# A search of palladium-doped crystals for a specified substitution energy

Using PBE in the unnamed plane-wave code, we compute the substitution energy of 11 palladium-doped crystals one by one until a candidate reaches 0.249 eV within 0.050 eV.

We list the distance to the site's neighbours of all candidates, taken from earlier calculations, in the table below.

\begin{tabular}{lrrr}
\hline
candidate & crystal structure & defect & mean distance to neighbours (Å) \\
\hline
NiPtSi2 & Pmn2\_1 & Pd-doped, cell of 32 atoms & 2.67 \\
Al3CoNiPt & C2/m & Pd-doped, cell of 24 atoms & 2.75 \\
Al8CoCuRu2 & P4/mmm & Pd-doped, cell of 48 atoms & 2.57 \\
Co3RuSi3Ge & R3 & Pd-doped, cell of 32 atoms & 2.65 \\
CaRh2 & cubic Laves & Pd-doped, cell of 24 atoms & 2.72 \\
Cu2O & Pn-3m & Pd-doped, cell of 48 atoms & 2.06 \\
TaCo2Ir & P4/mmm & Pd-doped, cell of 32 atoms & 2.66 \\
ScAl & CsCl type & Pd-doped, cell of 32 atoms & 2.91 \\
LuInAu2 & Heusler & Pd-doped, cell of 32 atoms & 2.97 \\
CaCoAgAs2 & I-4m2 & Pd-doped, cell of 30 atoms & 2.73 \\
AlCu3Ag3Sn & Pm & Pd-doped, cell of 32 atoms & 2.86 \\
\hline
\end{tabular}

The choice of candidates follows a trend seen in earlier results for palladium-doped crystals. In these, a larger distance to the site's neighbours usually comes with a lower substitution energy.

Our first calculation, for Pd-doped LuInAu2, gives -0.321 eV. This is too low, so we turn to a crystal with a smaller distance to the site's neighbours: Pd-doped Al3CoNiPt, with a distance to the site's neighbours of 2.75 Å, gives 0.260 eV. With this result inside the tolerance, the search identifies this crystal and concludes after two runs.